Using GPAW at the PBEsol level, I search 14 films with (100) faces for an ionisation energy of 5.95 eV, with a tolerance of 0.07 eV, calculating one candidate at a time.

For each candidate, earlier calculations provide the band gap, which I list below.

| candidate | crystal structure | film | band gap (eV) |
|---|---|---|---|
| Al2GaAs3(100) | I-4m2 | 10.0 Å | 0.7 |
| ZnSiO3(100) | C2/m | 17.6 Å | 1.5 |
| ZnCd2SeS2(100) | Imm2 | 8.1 Å | 1.7 |
| SrHfO3(100) | I4/mcm | 8.6 Å | 3.7 |
| PbBrF(100) | P4/nmm | 10.4 Å | 2.7 |
| GaIn2As3(100) | Imm2 | 6.3 Å | 0.3 |
| K2S3(100) | Cmc2_1 | 7.1 Å | 1.7 |
| Sr2TiSnO6(100) | I4/m | 5.6 Å | 3.1 |
| LiGaS2(100) | Pna2_1 | 16.4 Å | 2.4 |
| K2MgCl4(100) | I4/mmm | 4.9 Å | 4.8 |
| SrBrF(100) | P4/nmm | 10.4 Å | 4.3 |
| Ga3In2As5(100) | C2 | 13.8 Å | 0.8 |
| Bi2Se3(100) | Pnma | 5.8 Å | 0.9 |
| MgZn2O3(100) | Cmc2_1 | 9.7 Å | 1.9 |

Among films with (100) faces, a larger band gap has mostly gone with a higher ionisation energy in earlier results, and I rely on this to choose among the candidates. Al2GaAs3(100) is calculated first and gives 5.22 eV. With the result below the target, I move to LiGaS2(100), whose band gap of 2.4 eV is larger. The calculation gives 6.06 eV. A linear estimate from the last two points gives a band gap of about 2.2 eV. I therefore calculate MgZn2O3(100), with 1.9 eV the closest remaining, and get 6.43 eV. Against expectation, MgZn2O3(100) moves the result away from the target. The band gap clearly does not tell the whole story. With the result above the target, I move to Ga3In2As5(100), whose band gap of 0.8 eV is smaller. The calculation gives 4.72 eV. The result falls short of the target. I therefore choose ZnCd2SeS2(100), whose band gap is larger at 1.7 eV, and obtain 5.93 eV. This crystal matches the target of 5.95 eV within the tolerance, so it is the one I was looking for. The search took five runs.